Exercise: at which biaxial strain in the (0001) plane does the mean nearest-neighbour distance of Hf5Ga3 (P6_3/mcm) reach 2.7559 Å, within 0.0020 Å? We answer this with calculations using r2SCAN in VASP 6.6.1. Only the following settings can be computed: -0.8, 0, +0.8 and +1.6 %.

We start at -0.8 %. The result is 2.7342 Å. We have a value that is too low. It is known that stretching a crystal usually moves its atoms apart. This points to +0.8 % as the next setting. That run gives 2.7626 Å. Now the target is bracketed by -0.8 % and +0.8 %. A run at 0 % gives 2.7508 Å. The answer is that no available setting works. The target 2.7559 Å lies between the results of the neighbours 0 % and +0.8 %, and both are outside the tolerance. The closest is 0 %, giving 2.7508 Å. A straight line through the two results reaches the target near +0.35 %.